The aim is to find which of 11 crystals of four elements has an effective electron mass of 0.602 mₑ, within 0.040 mₑ. The effective electron mass is calculated with r2SCAN+D3(BJ)-ATM in the unnamed plane-wave code, one candidate at a time.

The following table summarizes the band gap of the candidates, as obtained in earlier calculations.

```
candidate   structure  band gap (eV)
Sc2AlGaN4          Cm            1.4
As2SeSBr2      P2_1/m            1.4
Al3CuP2Se2      P-4m2            1.2
AlGaI6O18          P3            4.0
In2Au2SeS3         C2            1.7
KLaHf2O6       P4/mmm            4.0
Y2TaNbO8           C2            4.2
CaInAsO        P6_3mc            1.3
Ga3InTeSe3       P3m1            0.8
YAlGaN3            Cc            2.7
BaCaTi2O6      P4/mmm            2.3
```

Earlier results for crystals of four elements indicate that the band gap and the effective electron mass mostly rise together. Candidates with a larger band gap are therefore expected to have a larger effective electron mass.

The search begins with Y2TaNbO8, and the calculation gives 3.154 mₑ. The result lies above the target, so the search turns to Ga3InTeSe3, whose band gap of 0.8 eV is smaller. Its calculated value is 0.136 mₑ. The last two results, joined by a straight line, indicate a band gap of about 1.3 eV. The next candidate is therefore CaInAsO, whose band gap of 1.3 eV is closest, and the calculation gives 0.177 mₑ. Since the result is below the target, a crystal with a larger band gap is chosen next. This is In2Au2SeS3, whose band gap is 1.7 eV, and its result is 0.513 mₑ. This is too low, so the next candidate should have a larger band gap: BaCaTi2O6, with 2.3 eV. It gives 0.615 mₑ. Since this result is within the tolerance of the target value, the search among the candidates is complete.